At which strain along [001] under uniaxial stress does the density of ZrTiSiGe (Pmmm) come to 5.750 g/cm³, within 0.005 g/cm³? This is found out here by a series of calculations with r2SCAN, carried out in VASP 6.6.1. For this question, the settings at which runs can be carried out are 0, +1, +2 and +3 %, and no others.

The search is started at +3 %, where 5.717 g/cm³ is obtained. So far the result is too low. It is known that stretching a crystal usually lowers its density. Accordingly, +1 % is tried next, and 5.784 g/cm³ is obtained.

By a linear estimate through the last two points, about +2.0 % would be needed. The run is therefore made at +2 %, the nearest available setting, and gives 5.751 g/cm³. The target is therefore met within the tolerance, and the search ends here after three runs.